One by one, 14 crystals of two elements can be calculated with PET-OMAD-S in UPET 0.3.1. The question is which of them has an elastic constant C44 of 48 GPa, within 5 GPa. Earlier calculations supply one number per candidate, the volume per atom:

| candidate | structure | volume per atom (Å³) |
|---|---|---|
| MgAl2 | cubic Laves | 18.558 |
| PtTe2 | CdI2 type | 24.462 |
| Au2Se | Pn-3m | 27.689 |
| CdSe | wurtzite | 28.156 |
| InP | wurtzite | 25.423 |
| GeTe | R3m | 26.107 |
| WSi2 | P6_222 | 13.325 |
| Zr3Au | Pm-3n | 20.183 |
| LaAu | CsCl type | 25.902 |
| Hg3As2 | Pn-3m | 26.461 |
| Au3As | Cu3Au type | 17.406 |
| Al2Pd | antifluorite | 17.026 |
| BaS3 | P-42_1m | 23.831 |
| Be5Co | F-43m | 7.917 |

Within crystals of two elements, earlier results link a larger volume per atom to a lower elastic constant C44 in most cases. That link steers the choice.

For GeTe, the first candidate, the result is 41 GPa. Since the result is too low, the search turns to InP, whose volume per atom is smaller at 25.423 Å³. Its result is 26 GPa. With InP, the result drifts away from the target instead of toward it, so factors besides volume per atom play a part. The search moves on. Since the result is too low, the search turns to BaS3, whose volume per atom is smaller at 23.831 Å³. Its result is 26 GPa. The result is too low. Aiming higher, we pick a candidate with a smaller volume per atom, namely Zr3Au with 20.183 Å³, and obtain 51 GPa. That matches the target of 48 GPa within the tolerance, so the search ends with this crystal.